The aim is to find, among 13 crystals that contain molybdenum, one with a volume per atom of 17.163 Å³, within 0.100 Å³. Candidates are calculated one by one with GFN1-xTB in tblite.

The following table gives the known mean atomic mass of every candidate.

| candidate | mean atomic mass (u) |
|---|---|
| NbW2MoS8 (P3m1) | 67.8 |
| Nb2Mo2Se3S3 (Pm) | 71.1 |
| WMoSe4 (C2/m) | 99.3 |
| WMo3TeS7 (P3m1) | 68.6 |
| CaMo6S8 (R-3) | 58.2 |
| NbMoS4 (P-6m2) | 52.8 |
| LiMo3S6 (P-3m1) | 48.7 |
| Ti4MoN5 (C2/m) | 35.7 |
| W3MoSe6S2 (Pm) | 98.8 |
| NbWMo2S8 (Imm2) | 60.4 |
| WMo3Se8 (Imm2) | 92.0 |
| W3MoSe8 (Cmcm) | 106.6 |
| WMoSeS3 (P3m1) | 75.8 |

For crystals that contain molybdenum, previous results link a higher mean atomic mass to a larger volume per atom in most cases, which informs the next choice.

For Nb2Mo2Se3S3, the first candidate, the volume per atom comes out as 18.125 Å³. To bring the value down, NbWMo2S8 is taken next, with a lower mean atomic mass of 60.4 u. It gives 17.136 Å³. This crystal meets the criterion, so no further candidates are checked.